To determine at which biaxial strain in the (0001) plane the volume per atom of TaCo6W (P-6m2) comes to 11.299 Å³ (within 0.020 Å³), we performed a series of LDA calculations with VASP. Runs can be carried out only at -0.75, 0, +0.75 and +1.5 %, with no intermediate settings.

The search starts at 0 % with a result of 11.064 Å³.
So far the value is too low. It is known that stretching a crystal usually gives it more volume, and the search therefore continues with +1.5 %, for which we obtain 11.287 Å³.
Since this is within the tolerance, the search is complete after two runs.